## Worked exercise: setting the lattice parameter b of La2ScInO6 (P2_1/c) through the pressure

Using r2SCAN in the unnamed plane-wave code, we searched for the pressure at which the lattice parameter b of La2ScInO6 (P2_1/c) equalled 5.65 Å within 0.01 Å. The available settings were 0, 3, 6 and 9 GPa, and no calculations were made between or beyond them.

Starting at 0 GPa, we found 5.70 Å. At this stage the value was too high. It is known that pressure usually shortens the lattice parameters. The search therefore continued with 6 GPa, and the result was 5.65 Å. This was within the tolerance of the target, and the search ended after two runs.